The question is at which strain along [001] under uniaxial stress the volume per atom of KZnF3 (cubic perovskite) reaches 14.14 Å³, within 0.01 Å³. Calculations with MACE-MPA-0 in MACE 0.3.16 provide the answer. Calculations are available only at -2.4, -1.6, -0.8 and 0 %, so the search is confined to these settings.

The value obtained at −2.4 %, the starting point, is 14.05 Å³.

It is known that stretching a crystal usually gives it more volume. As the result so far was too low, the search continued with −0.8 %, yielding 14.14 Å³. This is close enough to the target of 14.14 Å³, and the search ended after two runs.